This workflow searches for the biaxial strain in the (11-20) plane that brings the mean nearest-neighbour distance of Fe2Ni (CdI2 type) to 2.36 Å (tolerance 0.01 Å). Each run is an EAM calculation in LAMMPS. No intermediate settings are available, as runs are limited to -3, -2, -1 and 0 %.

At -3 %, the initial run yields 2.30 Å.

At this point the result is too low. It is known that stretching a crystal usually moves its atoms apart, so the search moves to -2 %, obtaining 2.33 Å.

The last two runs, joined by a straight line, point to about -1.0 %. Running at the nearest available setting, -1 %, gives 2.36 Å.

As this falls within the tolerance, the search is complete after three runs.